## Selecting one of the crystals that contain zinc by its longitudinal speed of sound

Target: a longitudinal speed of sound of 7.641 km/s, within 0.100 km/s, among 11 crystals that contain zinc. Method: MACE-MPA-0 in MACE 0.3.16, one candidate per run. For every candidate, the mean atomic mass is known in advance:

| candidate | mean atomic mass (u) |
|---|---|
| Zn6Se5S (C2/m) | 68 |
| Mg3ZnGe2O8 (R-3m) | 29 |
| ZnSnSe2 (R-3m) | 86 |
| MgZnO2 (P-4m2) | 30 |
| ZnNiSe2 (R-3m) | 71 |
| MgZnSe2 (Cm) | 62 |
| Mg7ZnSe8 (Cmmm) | 54 |
| MnZn2Al2Ni3 (P4/mmm) | 52 |
| Sr2ZnTeO6 (Fm-3m) | 46 |
| CaZn3O4 (I-42m) | 38 |
| ZnBePb2As4 (I-42m) | 99 |

A guide for the search comes from earlier results for crystals that contain zinc. Within this group, a higher mean atomic mass mostly goes with a lower longitudinal speed of sound. The first run is for Zn6Se5S and gives 4.464 km/s. The value is too low, so the search turns to a lower mean atomic mass: Mg3ZnGe2O8, at 29 u, gives 7.671 km/s. The result matches the target of 7.641 km/s within the tolerance, and this crystal is the one sought. The search ends after two runs.